Calculations with rSCAN, performed in VASP 6.6.1, are used to determine the strain along [11-20] under uniaxial stress at which W3MoSe2S6 (P3m1) attains a minimum direct gap of 1.29 eV, to within 0.01 eV. These calculations start from structures that had already been relaxed with PBE+D3(BJ). The set of settings at which calculations were possible is limited to -1.5, 0, +1.5 and +3 %.

The first calculation, at 0 %, gives 1.21 eV.

This value is too low. Since a single run does not indicate in which direction to proceed, a second calculation is made at +1.5 %, which yields 1.14 eV.

Drawing a straight line through the two most recent results suggests about −1.7 %. The run is therefore made at −1.5 %, the nearest available setting, and yields 1.29 eV.

The target is thus reached within the tolerance, and the search ends here.